# Screening crystals that contain sulfur for a target band gap

Among 12 crystals that contain sulfur, the aim is to find a crystal with a band gap of 3.188 eV, within 0.100 eV. Each candidate is calculated in turn, using G0W0@PBE in VASP. The structures used here were relaxed beforehand with PBEsol, a separate method from the one used for the properties. The following table lists the known mean atomic mass of each candidate.

```
candidate           mean atomic mass (u)
BeS (wurtzite)                      20.5
HfTiPb2S6 (Amm2)                    83.3
SiSeS (I2_12_12_1)                  46.4
Zn3CdSeS3 (R3m)                     60.5
Zn4TeS3 (P3m1)                      60.7
LiScS2 (P-6m2)                      29.0
Cs2Pt3Se2S2 (Fmm2)                 119.2
KYSO (Pmm2)                         44.0
GaInS3 (R32)                        56.1
CdS (NiAs type)                     72.2
CdS (P6_3mc)                        72.2
Ga2Cu2SeS3 (C2)                     55.2
```

Among crystals that contain sulfur, earlier results show that those with a higher mean atomic mass mostly have a smaller band gap. This guides the choice of the next candidate.

1. The first calculation, for CdS (P6_3mc), yields 1.907 eV.
2. Since the result lies below the target, a crystal with a lower mean atomic mass is taken next: KYSO, at 44.0 u, which gives 3.232 eV.

This crystal is therefore the one the search was looking for, and the search ends after two runs.